### Selection from crystals that contain molybdenum by maximum lasting d-shell moment

Which of 12 crystals that contain molybdenum has a maximum lasting d-shell moment of 0.125 μB, within 0.020 μB? We calculate the maximum lasting d-shell moment one candidate at a time with PBEsol+DMFT in w2dynamics. Before the calculations, each crystal structure was relaxed with r2SCAN. DMFT describes the paramagnet at 600 K.

The candidates and their maximum instantaneous d-shell moment, as obtained in earlier calculations, are:

```
candidate          max. instantaneous moment of a d shell (μB)
WMoSi2Ge2 (Cmmm)                                         1.686
AlWMo2 (P4_2/mmc)                                        1.750
NbCo6Mo (P4/mmm)                                         1.762
TaW2Mo (Heusler)                                         1.730
W2Mo4Si3 (C2)                                            1.761
TaRh6Mo (P-6m2)                                          1.800
TaMoN2 (Pmma)                                            1.688
TaMoO4 (Cmmm)                                            1.946
GaMo2C (R3m)                                             1.749
Pt2Mo (Immm)                                             1.788
MoB3 (R-3m)                                              1.714
Mg2CrMoN4 (P-3m1)                                        1.872
```

The choice of the next candidate follows a trend seen in earlier results for crystals that contain molybdenum: a larger maximum instantaneous d-shell moment mostly accompanies a larger maximum lasting d-shell moment. First, WMoSi2Ge2 is calculated, yielding 0.000 μB. To raise the result, the search moves to a larger maximum instantaneous d-shell moment with MoB3 (1.714 μB), which gives 0.000 μB. Since the value lies below the target, we choose AlWMo2, a crystal with a larger maximum instantaneous d-shell moment (1.750 μB). It returns 0.000 μB. This is too low, so a crystal with a larger maximum instantaneous d-shell moment follows: Pt2Mo, with 1.788 μB. It gives 0.126 μB. This is the crystal sought, and the search ends after four runs.